### On the biaxial strain in the (0001) plane at which AlInS3 (R3c) attains a set minimum direct gap

The biaxial strain in the (0001) plane is to be found at which AlInS3 (R3c) has a minimum direct gap of 1.656 eV, within 0.010 eV. Calculations are done with WC in GPAW with local orbitals. Relaxation of the structures was done earlier, with PBEsol, a different method. Runs are restricted to the settings -1, 0, +1 and +2 %.

At -1 %, the first result is 1.719 eV. The result from the first run, made at one end of the settings, is too high. The search is thus confined to one side, and +1 % follows. The value obtained is 1.572 eV. The last two runs, joined by a straight line, point to about -0.1 %. At 0 %, the nearest available, 1.654 eV is obtained. With this, the target of 1.656 eV is matched within the tolerance. The search ends here.

For reference, the runs are tabulated below in the order in which they were made.

```
strain (%)  minimum direct gap (eV)
-1                            1.719
1                             1.572
0                             1.654
```